Calculations with AM05 in SIESTA 5.4.2 were used to find the share of Li replaced by Cs that brought the volume per atom of LiBr (rock salt) to 44.101 Å³, within 1.000 Å³. The runs were limited to 0, 25, 50, 75 and 100 %. No other settings were possible.

Started at 100 %. Result: 48.311 Å³. The result of the first run, made at an end of the range of settings, was too high. That left only the settings on one side. 75 % was tried next and gave 44.226 Å³. The run at 75 % gave 44.226 Å³, which met the target of 44.101 Å³. This took two runs.